Matching a required volume per atom within a set of crystals of space group P-62m

Among 12 crystals of space group P-62m, one is sought whose volume per atom equals 22.98 Å³ within 0.60 Å³. The candidates are calculated one after the other with PBEsol in CP2K 2026.2. The following table gives the mean atomic mass of all candidates, as known beforehand.

```
candidate	mean atomic mass (u)
SrBPF10	24.6
PbBPF10	33.8
CaBPF10	20.9
LaRhSn	120.2
BaBPF10	28.4
Zr6FeTe2	95.4
SrSb	104.7
LaPdSn	121.3
SrP	59.3
Sc6CoTe2	64.9
HfRhGe	118.0
Hf5SnC6	90.3
```

Earlier results for crystals of space group P-62m show that those with a higher mean atomic mass mostly have a larger volume per atom. This guides the choice of candidates. The first crystal calculated is PbBPF10, with a result of 14.14 Å³. The result lies below the target. The next choice is therefore Hf5SnC6, whose mean atomic mass of 90.3 u is higher. Its result is 14.71 Å³. As the value falls short of the target, the next candidate should have a higher mean atomic mass. This is LaPdSn, at 121.3 u, which gives 24.02 Å³. A straight line through the last two results puts the target at a mean atomic mass of about 117.8 u. Of the crystals left, HfRhGe comes nearest, with 118.0 u. It gives 16.22 Å³. To raise the result, the search moves to a higher mean atomic mass: LaRhSn, with 120.2 u, gives 23.14 Å³. As this agrees with the target value of 22.98 Å³ within the tolerance, this crystal is the one sought.